This record follows a search through 13 crystals that contain aluminium for a band gap of 1.260 eV, within 0.200 eV. Each candidate is calculated in turn with HSE06@PBE, using GPAW. The crystal structures were relaxed beforehand with a different method, PBEsol. For all candidates the mean atomic mass is already known. It is listed here.

| candidate | structure | mean atomic mass (u) |
|---|---|---|
| Al3Ga2InAs3P3 | Cm | 54 |
| MgAlGa3CdSe8 | R3m | 72 |
| Al6SbAsP4 | Cm | 40 |
| KAlF4 | Cmmm | 24 |
| Al3InHg2Se8 | C2 | 88 |
| Al4Ga2As5P | P3m1 | 54 |
| Al2SiO5 | P-1 | 20 |
| AlGa4BAs6 | Cm | 64 |
| AlIn2AsP2 | I-4m2 | 66 |
| Al3Ga4As7 | C2 | 63 |
| LiNbAlBiO6 | Pm | 43 |
| AlGaO3 | R3m | 29 |
| GaAl3As4 | Cm | 56 |

For crystals that contain aluminium, earlier results suggest that a higher mean atomic mass usually comes with a smaller band gap, and the search follows this. We start with Al2SiO5. Its band gap is 7.605 eV. Since the result exceeds the target, the next choice is MgAlGa3CdSe8, whose mean atomic mass of 72 u is higher. It yields 1.389 eV. So this is the crystal that was looked for, and no further candidates need to be checked.